Which of 12 crystals of the CdI2 type has a Fermi velocity of 7.073 ×10⁵ m/s, within 0.200 ×10⁵ m/s? The Fermi velocity is calculated with PBE in VASP 6.6.1, one candidate at a time. Known volume per atom of the candidates, from earlier calculations:

| candidate | volume per atom (Å³) |
|---|---|
| PtRu2 | 14.4 |
| IrTe2 | 25.4 |
| CaSi2 | 21.6 |
| NiRu2 | 13.0 |
| Ir2Ru | 14.3 |
| Ti2Co | 14.7 |
| Al2Co | 13.7 |
| Pd2Pt | 15.4 |
| TaW2 | 16.7 |
| Co2Ir | 12.4 |
| Na2F | 20.2 |
| Al2Sn | 20.9 |

Within crystals of the CdI2 type, earlier data link a larger volume per atom with a higher Fermi velocity in most cases. This guides the choice, and the rule is not applied beyond crystals of the CdI2 type.

A first calculation for Ti2Co yields 2.620 ×10⁵ m/s. The result falls short of the target. Next is Al2Sn, whose volume per atom is larger at 20.9 Å³, and it gives 13.447 ×10⁵ m/s. A straight line through the last two results puts the target at a volume per atom of about 17.2 Å³. TaW2 comes nearest among those left (16.7 Å³) and gives 7.205 ×10⁵ m/s. This crystal is the one that was looked for. No further candidates are checked.